### Crystals that contain hafnium screened for a target Fermi velocity

Here the question is which of 12 crystals that contain hafnium reaches a Fermi velocity of 2.568 ×10⁵ m/s within 0.200 ×10⁵ m/s, answered by calculating one candidate at a time with LAK in VASP. For every crystal, the structure entering these calculations had first been relaxed with r2SCAN.

Below, the candidates are listed together with their mean atomic mass, which is known beforehand.

| candidate | structure | mean atomic mass (u) |
|---|---|---|
| Hf2GeC | Imm2 | 110.41 |
| ZrHfSi2 | Pmmm | 81.47 |
| HfWSiC | R3m | 100.61 |
| Hf2TaC | Imm2 | 137.49 |
| HfGeSnC | P3m1 | 95.46 |
| HfTaSiC | R3m | 99.88 |
| HfMoSiC | R3m | 78.63 |
| HfTiCN | P4/mmm | 63.09 |
| Hf2SiC | Imm2 | 99.27 |
| Hf2AlC | Imm2 | 98.99 |
| HfTiC | R3m | 79.46 |
| ScHfN2 | R-3m | 62.87 |

For crystals that contain hafnium, earlier results indicate that the Fermi velocity is mostly lower where the mean atomic mass is higher. This relation was used to choose candidates. First in line is HfTiC, yielding 3.305 ×10⁵ m/s. As the value is above the target, ZrHfSi2 is chosen next for its higher mean atomic mass of 81.47 u, and it gives 4.697 ×10⁵ m/s. The result for ZrHfSi2 moved away from the target, contrary to the rule of thumb, so the mean atomic mass is evidently not all that counts. As the value is above the target, Hf2GeC is chosen next for its higher mean atomic mass of 110.41 u, and it gives 3.464 ×10⁵ m/s. A linear estimate from the last two results places the target near a mean atomic mass of 131.44 u, so Hf2TaC, at 137.49 u the closest among those left, is calculated next. It yields 2.659 ×10⁵ m/s. Hence this crystal is the one being looked for, and no further candidates need to be examined.